Which of 12 crystals with the rock-salt structure that contain sulfur had a density of 4.9 g/cm³, within 0.1 g/cm³? We calculated one candidate after another with PET-OMat-S in UPET 0.3.1. The mean atomic mass was already known for each candidate and is listed below.

```
candidate  mean atomic mass (u)
KS                           36
CuS                          48
AlS                          30
CeS                          86
LuS                         104
MgS                          28
ScS                          39
ZrS                          62
BaS                          85
ZnS                          49
InS                          73
MnS                          43
```

In earlier results for crystals with the rock-salt structure that contain sulfur, the density was mostly higher when the mean atomic mass was higher. The candidates were chosen with this in mind.

1. The first candidate was ZrS, with a density of 5.7 g/cm³.
2. The result was above the target, so ZnS came next, at a lower mean atomic mass of 49 u. It gave 4.9 g/cm³.

That matched the target of 4.9 g/cm³, so the search stopped after two runs.